We search for the share of Ge replaced by Sn that brings the volume per atom of GeS2 (P4_2/nmc) to 24.556 Å³ ± 0.200 Å³. All runs use PBE+D3(BJ) in GPAW. The available settings are 0, 25, 50, 75 and 100 %. No other settings can be run.

The first run, at 100 %, gives 25.278 Å³. The first run used a setting at one end of the range. Its result was too high. Only settings on one side remain, so the next run uses 75 %. It gives 24.484 Å³. The target is met within the tolerance, and the search is complete.